The task is to find a strain along [111] under uniaxial stress for Li3Sb (Fm-3m). At that strain along [111] under uniaxial stress, the uniaxial stress should be 0.999 GPa, within 0.100 GPa. Calculations with r2SCAN in VASP 6.6.1 answer this. The settings at which a calculation may be performed are restricted to -1, -0.5, +0.5 and +1 %.

The first run is at −1 %. It gives −1.116 GPa.

So far the result was too low. It is known that more stretching needs more tensile stress. That pointed to +0.5 % as the next setting. The run gave 0.564 GPa.

A linear estimate puts the target near +0.89 %. The nearest setting available is +1 %. There the result is 0.996 GPa.

The value is close enough to the target. No further runs are needed.